Finding the strain along [010] under uniaxial stress that gives Ta2O5 (Cmmm) a chosen band gap

This section determines the strain along [010] under uniaxial stress that brings the band gap of Ta2O5 (Cmmm) to 2.000 eV within 0.007 eV. The calculations use PBE in SIESTA. Our calculations admit no settings other than -2, -1, 0, +1 and +2 %.

We begin at 0 % and obtain 2.040 eV.

The value exceeds the target, and one point alone gives no direction. We therefore run at +1 % and find 2.074 eV.

Drawing a straight line through the last two results, we expect the target at about -1.2 %. The nearest setting we can use is -1 %, which yields 2.005 eV.

This meets the target 2.000 eV within the tolerance and ends the search after three runs.